### Finding the biaxial strain in the (010) plane at which TaFePb2O6 (Pmm2) reaches a target in-plane stress

Finding the biaxial strain in the (010) plane at which the in-plane stress of TaFePb2O6 (Pmm2) is -1.8 GPa, within 0.4 GPa, took several PBE calculations in VASP, which I describe below. Bear in mind that the calculations can be set up at -2, -1, +1 and +2 % and at no other settings.

The first run, at +2 %, gave 3.1 GPa. Since the value was too high and more stretching needs more tensile stress, the sensible next step was +1 %. It gave 1.7 GPa. This was in the right direction but still short, so I continued to -2 % and got -4.0 GPa. From a linear estimate based on the last two runs, the target should lie near -0.8 %, so I went to the nearest available setting, -1 %, and got -1.6 GPa. Since this lies within the tolerance, the search was complete after four runs.

Below is the full list of those runs, kept in the order in which they were made.

\begin{tabular}{lr}
\hline
strain (\%) & in-plane stress (GPa) \\
\hline
2 & 3.1 \\
1 & 1.7 \\
-2 & -4.0 \\
-1 & -1.6 \\
\hline
\end{tabular}